The question is which of 13 point defects in crystals that contain germanium reaches a change in volume per atom of -2.887 %, to within 0.200 %. Each candidate is calculated in turn using PET-MAD-S 1.6 in UPET.

The distance to the site's neighbours of each candidate is known from earlier calculations and is listed in the table below.

| candidate | crystal structure | defect | mean distance to neighbours (Å) |
|---|---|---|---|
| Si3Ge2C | P3m1 | Sb-doped, cell of 24 atoms | 2.49 |
| Ge3TeSeS | Cm | Bi-doped, −1.5% biaxial strain in the (11-20) plane, cell of 24 atoms | 3.01 |
| MoSiGe | I4mm | Ga-doped, cell of 27 atoms | 2.68 |
| Sr3Ge2As4 | P2_1/c | S-doped, cell of 36 atoms | 2.41 |
| SiGe2Sn | P-4m2 | 25% Ga | 2.46 |
| Hg2SiGeP4 | I-4 | Te-doped, cell of 40 atoms | 2.76 |
| Nb3Ge | Pm-3n | 25% Ga | 2.88 |
| SnGeSiC | R3m | B-doped, cell of 28 atoms | 1.59 |
| Si2Ge3Sn | P3m1 | 5.56% B | 2.17 |
| Ge7Pb | Pmm2 | Sb-doped, cell of 32 atoms | 2.77 |
| SiGe11 | Cm | P-doped, cell of 24 atoms | 2.44 |
| RhGe | P2_13 | Sb-doped, cell of 32 atoms | 2.92 |
| Ti4Si7Ge | C2 | 14.3% Al | 2.86 |

Earlier results for point defects in crystals that contain germanium show that those with a larger distance to the site's neighbours mostly have a larger change in volume per atom. This was used to guide the choice of the next candidate.

We start with Ga-doped MoSiGe, which gives a change in volume per atom of 0.641 %.

The value lies above the target. The next candidate, B-doped SnGeSiC, has a smaller distance to the site's neighbours of 1.59 Å and gives -2.886 %.

The search stopped here, since this crystal gives the required value within the tolerance.